At which biaxial strain in the (001) plane does the band gap of Ga4As3P (I-42m) reach 0.571 eV, within 0.008 eV? We answer this with PBE calculations in CP2K. Our choice is restricted to -4.5, -3, -1.5 and 0 %, because these are the only settings at which a run can be done.

The first run, at -1.5 %, gives 0.475 eV.

We are below the target and need a second point to find the direction. At -4.5 % the result is 0.575 eV.

Since this lies within the tolerance, we stop here.